Finding the right band gap among crystals that contain silicon

Which of 10 crystals that contain silicon had a band gap of 3.8 eV, within 0.1 eV? The band gap was calculated for one candidate at a time with MS2 in VASP. The table below shows the mean nearest-neighbour distance for every candidate, taken from earlier calculations.

| candidate | mean nearest-neighbour distance (Å) |
|---|---|
| ZrPtRuSi2 (I-4m2) | 2.4668 |
| Si3N4 (Fd-3m) | 1.8021 |
| CoNi3Si8 (C2/m) | 2.3010 |
| Si3SnO8 (P3m1) | 1.6269 |
| Si3GeSn2 (Imm2) | 2.4756 |
| Si3Ge5 (Pm) | 2.4014 |
| Si5GeSnC5 (R3) | 1.9438 |
| Si4GeSn2C5 (Pm) | 1.9827 |
| RuSi (CsCl type) | 2.5224 |
| SiGe (wurtzite) | 2.4010 |

Earlier results for crystals that contain silicon showed that those with a larger mean nearest-neighbour distance mostly had a smaller band gap, and this guided the choice. The first candidate was ZrPtRuSi2, with a band gap of 0.0 eV. Too low, and the search moved to a smaller mean nearest-neighbour distance, choosing Si3N4 (1.8021 Å), which gave 3.9 eV. That was close enough to 3.8 eV, so this crystal was the one the search had been looking for. It took two runs.